### Finding a crystal with a chosen mean nearest-neighbour distance among crystals of space group I4mm

Among 15 crystals of space group I4mm, we look for one with a mean nearest-neighbour distance of 2.7556 Å within 0.0300 Å, calculating the mean nearest-neighbour distance with PET-OMat-S in UPET for one candidate at a time.

Each candidate comes with a known mean atomic mass, collected in the table below.

```
candidate     mean atomic mass (u)
SmCuBiO4                        70
Ca3MnReSe7                      76
CoNiCu                          60
GaIn2SbP2                       81
Ta2W2Mo                        165
Ge4SnTe3Se2                     95
AlCoCu                          50
TaVSe5                          90
EuAl3Ga                         61
Ta2V2Si4As3P                    69
W3MoO12                         52
LaAl3Ni                         56
Al3InCo2Ni2                     54
Cd4SnTe2S3                      92
Ca3VPO7                         26
```

Earlier results for crystals of space group I4mm show that those with a higher mean atomic mass mostly have a larger mean nearest-neighbour distance. This guides the choice of candidates.

The first candidate is W3MoO12, and its mean nearest-neighbour distance comes out as 1.8693 Å. This is too low, so we turn to a crystal with a higher mean atomic mass: Ta2W2Mo, with 165 u, which gives 2.7690 Å. The value lies within the tolerance, so this is the crystal in question and no further candidates need checking.